The aim here is to find the strain along [11-20] under uniaxial stress that gives Mg6ZnO7 (R-3m) a volume per atom of 9.353 Å³ within 0.009 Å³. All calculations were done with r2SCAN in the unnamed plane-wave code. Only -1, 0, +1 and +2 % can be used as settings.

Starting at +1 %, I obtain 9.411 Å³. The value so far is too high. Since stretching a crystal usually gives it more volume, I moved to 0 %, which gave 9.354 Å³. This falls within the tolerance, which ends the search after two runs.